**Finding the strain along [010] under uniaxial stress at which Zr2ZnNi2Ge (Amm2) reaches a target volume per atom**

Target: a volume per atom of 15.27 Å³ for Zr2ZnNi2Ge (Amm2), within 0.01 Å³. Setting to vary: strain along [010] under uniaxial stress. Each value is calculated with MACE-MPA-0 in MACE. The setting is limited to a fixed set. It can take -2, -1, 0, +1 and +2 %, and nothing in between.

We start at 0 %. The result is 15.31 Å³.
The value so far is too high. Since stretching a crystal usually gives it more volume, the next setting is -1 %. It gives 15.25 Å³.
The search ends without a match. The target of 15.27 Å³ falls between the results for -1 % and 0 %. These are neighbouring settings, but both miss the tolerance. We report -1 %, which gives 15.25 Å³. Linear interpolation puts the target near -0.7 %.